The task is set for TiMoTeSe3 (P2_1/m). At which strain along [100] under uniaxial stress does its transverse strain come to 0.36 %, within 0.03 %? Calculations with rev-vdW-DF2 in Quantum ESPRESSO are used to answer this. Only the settings -1, -0.5, +0.5 and +1 % are available for runs.

At +0.5 %, a first value of -0.16 % is obtained. -0.5 % is chosen next. The reason is that the current value is too low and a crystal that is stretched in one direction usually shrinks across it. The run at -0.5 % gives 0.21 %. The last two runs are joined by a straight line. It meets the target at about -0.91 %. At -1 %, the nearest setting, 0.36 % is found. With this, the tolerance is met after three runs. No further runs are made.